To find the pressure at which CsLaTi2S6 (P-6m2) has a mean nearest-neighbour distance of 2.569 Å (within 0.002 Å), I ran PBEsol calculations in GPAW 26.7.0. Only 0, 1.5, 3 and 4.5 GPa are available as settings for the runs.

A first calculation at 0 GPa returns 2.581 Å.

So far the value is too high. The next setting follows from the fact that pressure usually brings the atoms closer together, which points to 3 GPa. Its result is 2.558 Å.

Linearly, the last two runs point to about 1.6 GPa. The nearest setting is 1.5 GPa, and the calculation there gives 2.569 Å.

The value is acceptably close to 2.569 Å, so no further runs are needed.